Among 8 films with (11-20) faces, we look for an ionisation energy of 4.88 eV, give or take 0.06 eV. The candidates are calculated one after another using revPBE+D3(BJ) in VASP. The geometries used here come from an earlier relaxation with PBE.

For each candidate, the band gap is known from earlier calculations and appears below.

```
candidate	crystal structure	film	band gap (eV)
Cd2SeS(11-20)	P3m1	4.3 Å	2.325
AlInAs2(11-20)	R3m	6.3 Å	0.506
Ge3Sn(11-20)	R3m	4.2 Å, H-capped	1.606
AlBAs2(11-20)	R3m	9.3 Å	0.458
AlGaCu2O4(11-20)	P-3m1	7.4 Å	0.911
CaAl2Ge2(11-20)	P-3m1	4.2 Å	0.792
MgCdSeS(11-20)	R3m	8.4 Å	2.272
MgZnSeS(11-20)	P3m1	6.0 Å	2.780
```

Earlier results for films with (11-20) faces show that those with a larger band gap mostly have a higher ionisation energy. We use this to guide the choice. The first candidate is MgZnSeS(11-20), with an ionisation energy of 6.00 eV. Since the result is above the target, we pick a crystal with a smaller band gap, namely Ge3Sn(11-20) (1.606 eV). It gives 4.88 eV. With this result within the tolerance, we have found our crystal after two runs in total.